### Looking through crystals that contain gold for a set value of minimum direct gap

The question: which of 9 crystals that contain gold has a minimum direct gap of 3.1 eV, within 0.1 eV? We calculate the minimum direct gap with PBEsol+D3(BJ) in GPAW, one candidate at a time. The geometries come from an earlier relaxation with PBE. For each candidate we already know the mean atomic mass, shown in the table below.

```
candidate          mean atomic mass (u)
Au2AsPO8 (C2)                      52.3
RbAgAu6S4 (Cm)                    125.3
KAuF4 (I4/mcm)                     52.0
KLi2AuO2 (I4mm)                    47.0
Na4Au2SbAs (Amm2)                  85.3
CsKAu2 (P4/mmm)                   141.5
Au2SbAsO8 (C2)                     59.9
RbNaAu6S4 (Cm)                    118.2
RbKAu6S4 (Cm)                     119.6
```

We can use a trend from earlier results. For crystals that contain gold, the minimum direct gap is mostly smaller where the mean atomic mass is higher.

We begin with RbNaAu6S4, which gives 1.1 eV.

Below the target, so we choose KLi2AuO2, whose mean atomic mass of 47.0 u is lower, and obtain 3.1 eV.

That matches 3.1 eV within the tolerance, so this crystal is our answer.